This record covers a search among 12 crystals that contain calcium for an elastic constant C11 of 262.81 GPa within 9.00 GPa. The elastic constant C11 of each candidate was calculated individually, using LDA in GPAW. The formation energy of each candidate was already known from earlier calculations and is listed below.

| candidate | structure | formation energy (eV/atom) |
|---|---|---|
| BaCa2Sb2 | P-3m1 | -1.091 |
| CaMoS4 | I4_1/a | -0.988 |
| CaLiBi | half-Heusler | -0.770 |
| CaLi2 | cubic Laves | -0.014 |
| Na2Ca3Te4 | P-43m | -1.174 |
| CaClF | P4/nmm | -3.472 |
| CaO | rock salt | -3.324 |
| CaZnSbF | P4/nmm | -1.824 |
| Ca2ZrPbO6 | P4/mmm | -2.651 |
| CaZrAl2Pb2 | I4mm | -0.279 |
| Ca2NbAlO6 | Fm-3m | -3.359 |
| NaCaP | P-62m | -0.861 |

The choice was guided by earlier results for crystals that contain calcium, among which a higher formation energy mostly went with a lower elastic constant C11. CaZnSbF was calculated first. Its elastic constant C11 came out at 131.81 GPa. Too low. The next candidate, CaO, had a lower formation energy (-3.324 eV/atom) and gave 259.09 GPa. This crystal satisfied the criterion, and the search was closed.